For AlGaO3 (R3c), the biaxial strain in the (0001) plane is sought at which the mean nearest-neighbour distance comes to 1.889 Å, with a tolerance of 0.002 Å. Each run uses PET-OMat-S+D3(BJ) as implemented in UPET. The available runs are restricted to the settings -1.5, -0.75, 0, +0.75 and +1.5 %.

At −1.5 %, the first run yields 1.873 Å.

As the current value is too low and stretching a crystal usually moves its atoms apart, the search moves to −0.75 %. The result there is 1.881 Å.

A linear estimate from the last two runs places the target near 0.00 %. The closest setting available, 0 %, yields 1.889 Å.

The value is within the tolerance of the target, so the search stops here, after three runs in total.